**In-plane stress of Ag2BrCl (R-3m) as a function of biaxial strain in the (0001) plane**

At which biaxial strain in the (0001) plane does the in-plane stress of Ag2BrCl (R-3m) reach 0.69 GPa, within 0.06 GPa? GFN1-xTB calculations in tblite answer this. The entries for this crystal cover -3, -1.5, +1.5 and +3 % and no other settings.

At -3 %, the starting point, the result is -0.61 GPa. The last result is too low. As more stretching needs more tensile stress, the next candidate is -1.5 %, whose run gives -0.32 GPa. The last two results, joined by a straight line, point to about +3.7 %. At +3 %, the nearest setting, the result is 0.69 GPa. The result meets the target of 0.69 GPa within the tolerance. The search is complete.

The runs described above appear in the following table in order of execution.

| strain (%) | in-plane stress (GPa) |
|---|---|
| -3 | -0.61 |
| -1.5 | -0.32 |
| 3 | 0.69 |